Search over thickness of a hydrogen-capped film with (001) faces for a target electron affinity of Si (diamond)

The electron affinity of Si (diamond) should reach 3.722 eV within 0.020 eV. The thickness of a hydrogen-capped film with (001) faces is varied to find the point. Method: HSE06@PBE, program: GPAW 26.7.0. Before these calculations, the geometries were relaxed with PBEsol. The choice is limited to 5.4, 10.9, 16.3 and 21.8 Å. Runs at other settings are not possible.

The search starts at 10.9 Å, which gives 3.539 eV. The value lies below the target. A second run at 16.3 Å should show the direction. It gives 3.671 eV. The last step went the right way but not far enough. The next run is at 21.8 Å. It gives 3.716 eV. The target was 3.722 eV. This result is within the tolerance. No further runs are needed.

Here are the runs, in the order in which they were done.

```json
[
  {"thickness (Å)": 10.9, "electron affinity (eV)": 3.539},
  {"thickness (Å)": 16.3, "electron affinity (eV)": 3.671},
  {"thickness (Å)": 21.8, "electron affinity (eV)": 3.716}
]
```